**Screening crystals of two elements for density**

Which of 12 crystals of two elements has a density of 6.31 g/cm³, to within 0.20 g/cm³? The density is obtained candidate by candidate from r2SCAN+rVV10 calculations in VASP. The mean atomic mass of each candidate is already known and is listed below.

<table>
<tr><th>candidate</th><th>structure</th><th>mean atomic mass (u)</th></tr>
<tr><td>SiGe</td><td>wurtzite</td><td>50.4</td></tr>
<tr><td>BAs</td><td>zinc blende</td><td>42.9</td></tr>
<tr><td>PbO</td><td>Pbcm</td><td>111.6</td></tr>
<tr><td>TiAl</td><td>P4/mmm</td><td>37.4</td></tr>
<tr><td>In2Sn</td><td>antifluorite</td><td>116.1</td></tr>
<tr><td>RuAs2</td><td>Pnnm</td><td>83.6</td></tr>
<tr><td>SbO</td><td>Pm-3m</td><td>68.9</td></tr>
<tr><td>VN</td><td>NiAs type</td><td>32.5</td></tr>
<tr><td>TlI</td><td>Cmcm</td><td>165.6</td></tr>
<tr><td>KH</td><td>rock salt</td><td>20.1</td></tr>
<tr><td>RhTe2</td><td>CdI2 type</td><td>119.4</td></tr>
<tr><td>YNi3</td><td>Cu3Au type</td><td>66.2</td></tr>
</table>

Earlier calculations on crystals of two elements indicate that mean atomic mass and density mostly rise together: a higher mean atomic mass usually accompanies a higher density. The candidates are chosen accordingly.

Calculated first, YNi3 has a density of 7.94 g/cm³.

A result above the target calls for a crystal with a lower mean atomic mass. The next candidate, VN (32.5 u), gives 6.27 g/cm³.

This crystal is therefore the one sought, and the search ends.